## Searching among crystals that contain silicon for a given elastic constant C44

Our goal is a crystal with an elastic constant C44 of 154 GPa, within 6 GPa, among 10 crystals that contain silicon. With GFN1-xTB in tblite, we calculate one candidate at a time until we find one.

Before starting, we gather the volume per atom of each candidate from earlier calculations in the following table.

| candidate | structure | volume per atom (Å³) |
|---|---|---|
| NbSi4C5 | I-4m2 | 11.8 |
| SiSn2 | P3m1 | 29.8 |
| SiC | P-6m2 | 11.7 |
| Si4GeSn | I-4m2 | 23.8 |
| SiGeSn3 | R3m | 29.1 |
| TaSi3Ge4 | P-4m2 | 22.5 |
| TaSi4C5 | R3m | 11.8 |
| Si5SnN8 | R-3m | 9.3 |
| Si3Ge5 | P-43m | 23.4 |
| SiGe6Sn3 | R3m | 26.4 |

Among crystals that contain silicon, earlier results show that the elastic constant C44 is mostly lower when the volume per atom is larger, which gives us a sensible order in which to test the candidates. The calculation for TaSi4C5, our first candidate, yields 69 GPa. Because the value is below the target, we look for a smaller volume per atom and take Si5SnN8 (9.3 Å³). Its result is 172 GPa. A straight line through the last two results puts the target at a volume per atom of about 9.7 Å³. Of the candidates left, SiC is closest, at 11.7 Å³. It gives 95 GPa. After three runs, the search ends without a match. Judging by the results so far and the rule that guided the search, the crystal we want should have a volume per atom between 9.3 Å³ and 11.7 Å³, yet none of the untried candidates falls in that range. The closest result was that of Si5SnN8, at 172 GPa.